# Thickness of a hydrogen-capped film with (10-10) faces needed for SiC (wurtzite) to reach a target band gap

The objective was a band gap of 2.84 eV (tolerance 0.04 eV) for SiC (wurtzite), adjusted through the thickness of a hydrogen-capped film with (10-10) faces. Runs were done in Quantum ESPRESSO 7.5 with LDA. Before these calculations, all structures were relaxed with PBEsol. Runs were possible only at 5.3, 8, 10.7 and 13.3 Å.

The first run, at 5.3 Å, gave 3.29 eV. The initial setting was at one end of the range, and the result was too high. All remaining candidates lay on one side of it. The next run used 10.7 Å and gave 2.62 eV. Since the results at 5.3 Å and 10.7 Å bracketed the target, the next run was at 8 Å, between them. This gave 2.85 eV. This was within the tolerance, and the search ended after three runs.